Setting the volume per atom of BaY2Zr (P-6m2) by adjusting the strain along [1-100] under uniaxial stress

Using PBEsol as run in VASP, calculations are performed for BaY2Zr (P-6m2) at several values of the strain along [1-100] under uniaxial stress until its volume per atom lies within 0.010 Å³ of 31.786 Å³. The calculations are possible at the settings -1, -0.5, 0, +0.5 and +1 % and at no others.

As a starting point, a run at 0 % yields 31.851 Å³.

So far the value is too high. Since stretching a crystal usually gives it more volume, the next setting should lie on the side that corrects this, and −0.5 % was chosen. It gave 31.783 Å³.

This is within the tolerance, and the search ends here after two runs.